Finding the biaxial strain in the (0001) plane that gives CaBe2CS (P3m1) the wanted minimum direct gap

The question is at which biaxial strain in the (0001) plane the minimum direct gap of CaBe2CS (P3m1) reaches 3.638 eV, within 0.010 eV. I answer it with GLLB-SC calculations in GPAW. Before these calculations, all structures had been relaxed with PBE. My runs are limited to 0, +1.2, +2.4 and +3.6 %.

Starting point: 0 %, with a result of 3.451 eV. I began at one end of the available settings. The value was too low, so the only settings left to try were on one side, and I continued with +1.2 %. It gave 3.642 eV. This value is acceptable, and I stopped the search. If I interpolate between the runs, 3.638 eV itself would fall at about +1.17 %.